The task is to find which of 14 films that contain sulfur has an ionisation energy of 5.975 eV, to within 0.060 eV. Calculations with LDA in VASP give the ionisation energy of one candidate at a time.

Earlier calculations give the band gap of each candidate, as the table below lists.

```
candidate        crystal structure                   film  band gap (eV)
Zn5Se2S3(11-20)                R3m                  5.7 Å           2.34
AgGaS2(110)                  I-42d                  5.9 Å           1.65
HfSnS3(010)                   Pnma                  3.7 Å           1.92
Ga2S3(010)                      Cc                  9.5 Å           1.86
Ge5Te4S(010)                    Cm                  6.1 Å           0.39
BiSb3Te4S2(010)                 Cm                  4.2 Å           1.03
ZrSO(001)                    P2_13                  8.5 Å           1.91
Mg2SO(001)                       –  8 Å, S at the surface           0.40
NaAg2SbS4(100)               I-42m                 15.2 Å           0.85
MgS(10-10)                  P6_3mc                 10.3 Å           2.42
Li2Bi2Se3S(100)               Imm2                 14.0 Å           0.68
Zn2SeS(11-20)                 P3m1                  9.6 Å           2.20
ZnCdHgS3(010)                 Imm2                  5.9 Å           1.32
ScIn3Te2S2(100)                  –  8 Å, S at the surface           0.86
```

The search draws on a trend among films that contain sulfur: in earlier results, those with a larger band gap mostly show a higher ionisation energy. For the first candidate, Zn5Se2S3(11-20), the calculation gives 6.097 eV. That is too high, so the next candidate has a smaller band gap: Zn2SeS(11-20), at 2.20 eV. It gives 6.016 eV. This crystal fits the target of 5.975 eV, and the search concludes after two runs in total.